## Searching crystals of space group P6_3/mcm for a wanted formation energy

To find which of 11 crystals of space group P6_3/mcm has a formation energy of -0.82 eV/atom, within 0.03 eV/atom, we run PBEsol calculations in GPAW on one candidate at a time.

We start from the volume per atom values of the candidates, which come from earlier calculations:

| candidate | volume per atom (Å³) |
|---|---|
| Ta5C6 | 11.68 |
| Ta5As6 | 18.13 |
| Nb5P6 | 16.40 |
| Y5Ge3 | 24.29 |
| Y5Si3 | 23.83 |
| Hf5CuSn3 | 19.93 |
| Mo5Ge3 | 14.99 |
| Zr5AlSn3 | 20.82 |
| Hf5GaSn3 | 20.23 |
| Nb5As6 | 18.18 |
| Ti2Nb3Si3 | 15.32 |

Earlier results for crystals of space group P6_3/mcm show that those with a larger volume per atom mostly have a lower formation energy. We use this to guide the choice. The calculation for Nb5As6, the first candidate, gives -0.43 eV/atom. To come down, we choose Y5Ge3, whose volume per atom is larger, at 24.29 Å³. Its result is -0.89 eV/atom. A linear estimate from the last two results points to a volume per atom near 23.36 Å³. The closest remaining candidate is Y5Si3, at 23.83 Å³, which gives -0.77 eV/atom. The search ends here without a match. From the results so far and the search rule, the crystal we want should have a volume per atom between 23.83 Å³ and 24.29 Å³, but none of the untried candidates falls in that range. The closest result was that of Y5Si3, at -0.77 eV/atom.